Target: a mean nearest-neighbour distance of 2.49 Å (within 0.02 Å) among 12 crystals of four elements. Candidates are calculated one at a time with PBEsol using GPAW.

Candidates listed with their known mean atomic mass:

| candidate | structure | mean atomic mass (u) |
|---|---|---|
| Mg2Cu4Se3S3 | P3m1 | 53 |
| GaCuTeSe | I2_12_12_1 | 85 |
| Mg2HgSe2S | I-4m2 | 73 |
| GaGeSbTe4 | I-4m2 | 111 |
| Si5Ge5PbC | Cm | 60 |
| ZnSnAsP | I2_12_12_1 | 72 |
| HfCrCN | P3m1 | 64 |
| Ti3Pt3Si2Ge | P-62m | 95 |
| InNiAuSn | P3m1 | 122 |
| Cu2Au2SnSb | I4mm | 127 |
| TaNb3As2P2 | Cm | 84 |
| MgCd2SeS2 | P3m1 | 65 |

The candidates are crystals of four elements. Earlier results for crystals of four elements indicate that a higher mean atomic mass mostly comes with a larger mean nearest-neighbour distance, and this guides which candidate is tried.

1. First candidate: InNiAuSn, giving 2.61 Å.
2. Too high: the search moves to a lower mean atomic mass, choosing GaGeSbTe4 (111 u). The result is 2.89 Å.
3. GaGeSbTe4 does not follow the rule of thumb, and the mean atomic mass evidently is not all that matters. The search goes on. The next candidate, Si5Ge5PbC, has a lower mean atomic mass of 60 u and gives 2.26 Å.
4. A linear estimate through the last two points gives a mean atomic mass of about 79 u, so TaNb3As2P2, at 84 u, is next. It yields 2.54 Å.
5. The result exceeds the target. Next is Mg2HgSe2S, whose mean atomic mass is lower at 73 u, and it gives 2.53 Å.
6. The next candidate, MgCd2SeS2, has a lower mean atomic mass of 65 u and gives 2.50 Å.

The search stops here, since this crystal meets the target. Total: six runs.